This search looked for a minimum direct gap of 3.0 eV, within 0.1 eV, among 11 crystals of space group I-42m. The minimum direct gap was computed candidate by candidate with PBE0 in VASP.

The mean nearest-neighbour distance of each candidate was known from earlier calculations and is listed below.

<table>
<tr><th>candidate</th><th>mean nearest-neighbour distance (Å)</th></tr>
<tr><td>Mg2AlAgSe4</td><td>2.4728</td></tr>
<tr><td>Mg2GaAgS4</td><td>2.3601</td></tr>
<tr><td>AlCd2AgTe4</td><td>2.7052</td></tr>
<tr><td>Ga4GeSb2Se</td><td>2.5216</td></tr>
<tr><td>Mg2AlCuS4</td><td>2.3198</td></tr>
<tr><td>Mg2GaAuS4</td><td>2.3540</td></tr>
<tr><td>Cu2HgGeTe4</td><td>2.6204</td></tr>
<tr><td>LiMg2GaS4</td><td>2.3463</td></tr>
<tr><td>KMg2GaS4</td><td>2.4192</td></tr>
<tr><td>AlCd2AuTe4</td><td>2.7013</td></tr>
<tr><td>Al4GeSb2Se</td><td>2.5263</td></tr>
</table>

Earlier results for crystals of space group I-42m showed that those with a larger mean nearest-neighbour distance mostly had a smaller minimum direct gap. This trend guided the choice of candidates. The search began with LiMg2GaS4, which gave 5.1 eV. Above target, so the search moved to a larger mean nearest-neighbour distance: Cu2HgGeTe4 (2.6204 Å) gave 1.0 eV. From the last two points, a straight line gave about 2.4867 Å for the mean nearest-neighbour distance at the target. Mg2AlAgSe4, with 2.4728 Å, was nearest among those left and gave 3.6 eV. A linear estimate from the last two results placed the target near a mean nearest-neighbour distance of 2.5069 Å. The closest candidate left was Ga4GeSb2Se, at 2.5216 Å, which gave 1.2 eV. The search, aimed at 3.0 eV, stopped with no candidate left to try in the indicated range. The data collected and the rule guiding the search put the mean nearest-neighbour distance of the wanted crystal between 2.4728 Å and 2.5216 Å. The closest value obtained was 3.6 eV, for Mg2AlAgSe4.